The question addressed here is what thickness of a film with (100) faces gives CrCoAs (P4/nmm) a net spin moment per atom of 0.004 μB, within 0.030 μB. It is answered by a sequence of LDA calculations in Quantum ESPRESSO 7.5. Calculations are available only at the following settings: 3.5, 5.3, 7 and 8.8 Å.

The search begins at 7 Å, where the result is 0.665 μB.

Being too high, this value calls for a second run, since the direction cannot be inferred from one point. At 5.3 Å the result is 0.623 μB.

Since the value approached the target without reaching it, the next setting, 3.5 Å, lies further in the same direction. The result is 0.001 μB.

This is close enough to the target of 0.004 μB to satisfy the tolerance. The search therefore ends, having required three runs.

A complete list of the runs, arranged in the order in which they were made, is given in the table below.

| thickness (Å) | net moment per atom (μB) |
|---|---|
| 7 | 0.665 |
| 5.3 | 0.623 |
| 3.5 | 0.001 |